We wish to determine the strain along [0001] under uniaxial stress for which LaYCr2O6 (R3) has a volume per atom of 11.900 Å³, allowing a tolerance of 0.010 Å³. Each trial is a calculation with MACE-MPA-0, carried out in MACE. Calculations are available only at the following settings: -1, 0, +1 and +2 %.

The first run, at 0 %, gives 11.969 Å³. Because stretching a crystal usually gives it more volume, a result that is too high tells us on which side of the current setting to look. The next run uses -1 % and yields 11.903 Å³. The result is within the tolerance, so the target of 11.900 Å³ is met and no further runs are needed.